# Search over strain along [010] under uniaxial stress for a target uniaxial stress of FeCoNiPt (Pmm2)

Calculations with PET-OMat-S in UPET are used to find the strain along [010] under uniaxial stress at which the uniaxial stress of FeCoNiPt (Pmm2) comes to 1.6 GPa, within 0.2 GPa. The choice of setting is confined to -1.6, -0.8, +0.8 and +1.6 %, as runs cannot be performed anywhere else.

A first run was made at −0.8 %, giving −0.7 GPa. The value obtained so far is too low. Since more stretching needs more tensile stress, the next run is made with +1.6 %, which gives 1.7 GPa. This agrees with the target of 1.6 GPa within the tolerance. The search is therefore completed, after two runs. Interpolation between the runs places the exact value of 1.6 GPa at about +1.500 %.